Problem: at which strain along [0001] under uniaxial stress does the uniaxial stress of GaCuSeS (P3m1) reach 1.67 GPa, within 0.20 GPa? Calculations with PET-MAD-S 1.6 in UPET 0.3.1 answer this. At settings other than -1.5, -0.75, +0.75 and +1.5 %, no runs are possible.

Starting at -0.75 %, the result is -0.78 GPa. Here the value is too low. It is known that more stretching needs more tensile stress, so +0.75 % is chosen next. The run gives 0.92 GPa. Next comes +1.5 %, the available setting nearest to +1.41 %, where a straight line through the last two runs reaches the target. It gives 1.75 GPa. The search therefore ends here, after three runs, with a result close enough to 1.67 GPa.